One candidate at a time, the volume per atom of 9 crystals of space group Fm-3m is calculated with PBEsol+D3 in GPAW 26.7.0 until one comes to 16.1 Å³ within 0.2 Å³.

The table gives the known mean atomic mass for every candidate.

| candidate | mean atomic mass (u) |
|---|---|
| Ti3Al | 43 |
| AlCu3 | 54 |
| Ta3Ru | 161 |
| Ti3Si | 43 |
| AlNi3 | 51 |
| Mn3Si | 48 |
| Fe3Ge | 60 |
| Ti3Ta | 81 |
| Ti3Sn | 66 |

Among crystals of space group Fm-3m, a higher mean atomic mass has mostly gone with a larger volume per atom in earlier results. The choice follows this.

First comes AlCu3. Its volume per atom is 11.6 Å³. Below target. Next is Ti3Ta, whose mean atomic mass is higher, at 81 u. It returns 16.1 Å³. That matches the target of 16.1 Å³ within the tolerance, so this is the crystal looked for, found after two runs.